**Choice of the pressure for a wanted density in Au4SnPbP4 (Amm2)**

The task is set for Au4SnPbP4 (Amm2). At which pressure does its density come to 9.727 g/cm³, within 0.020 g/cm³? Calculations with PBE in Quantum ESPRESSO are used to answer this. No settings other than 0, 1, 2 and 4 GPa can be used for the runs.

The search is started at 0 GPa. The result is 9.615 g/cm³. 1 GPa is chosen next. The reason is that the current value is too low and pressure raises the density. The run at 1 GPa gives 9.733 g/cm³. This is within the tolerance, and the search ends. If the runs are interpolated, 9.727 g/cm³ is reached at about 0.95 GPa.